**Looking through crystals of two elements for a given volume per atom**

I want to find which of 10 crystals of two elements has a volume per atom of 12.6 Å³, within 0.6 Å³. I calculate the volume per atom one candidate at a time with PBEsol in the unnamed code.

Each candidate is listed with its mean atomic mass, known beforehand.

| candidate | structure | mean atomic mass (u) |
|---|---|---|
| Zr3Al | Pm-3n | 75 |
| Mg3Sb2 | P-3m1 | 63 |
| VS | WC type | 42 |
| Ru9Mo | P-6m2 | 101 |
| NiCu | R-3m | 61 |
| CaSe | P6_3/mmc | 60 |
| Ti2N | P-31m | 37 |
| MoO2 | P4_2/mnm | 43 |
| ScB2 | P6/mmm | 22 |
| TiCo | R-3m | 53 |

Earlier results for crystals of two elements show that those with a higher mean atomic mass mostly have a larger volume per atom. I use this to guide the choice.

My first calculation is for Zr3Al. The result is 20.6 Å³.

Too high, so I move to a lower mean atomic mass and pick TiCo (53 u). The result is 13.0 Å³.

So this is the one, found after two runs.